Calculations at the MACE-MPA-0 level in MACE 0.3.16 are used here to find, one by one, which of 11 crystals of space group Cm has a shear modulus of 32.0 GPa, within 2.0 GPa.

From earlier calculations, volume per atom is already known for each candidate:

| candidate | volume per atom (Å³) |
|---|---|
| La4TeS3O4 | 20.608 |
| ZrCrCN | 10.314 |
| Si8GeSn2Pb | 24.405 |
| Ga2In3As3N2 | 21.033 |
| CaMgMn3O8 | 11.365 |
| Co2Ni4PtIrSi8 | 12.745 |
| BeCu3O4 | 10.179 |
| ZnCdHg2S4 | 25.001 |
| Cd2MoSiO7 | 14.383 |
| FePd3B4 | 10.232 |
| Al2CoPd6 | 14.633 |

For crystals of space group Cm, earlier results indicate that shear modulus mostly falls where volume per atom is larger. The search uses this to pick candidates.

The first candidate is Al2CoPd6, with a shear modulus of 45.6 GPa. Since the result is above the target, La4TeS3O4 is chosen next for its larger volume per atom of 20.608 Å³. Its result is 33.3 GPa. The search is complete after two runs, since this crystal meets the target.